This search asks at which pressure the density of Ba2FePbO6 (Fm-3m) reaches 7.53 g/cm³, within 0.04 g/cm³. PET-OMat-S calculations in UPET answer it. For this question, the data set offers runs at 0, 3, 6, 9 and 12 GPa and nowhere else.

Starting at 0 GPa, the calculation gives 7.16 g/cm³. So far the result is too low. Because pressure raises the density, the next run uses 3 GPa and obtains 7.36 g/cm³. A linear estimate from the last two runs puts the target near 5.5 GPa. We run at 6 GPa, the closest setting available, and obtain 7.54 g/cm³. This value falls within the tolerance of the target, so the search ends here after three runs.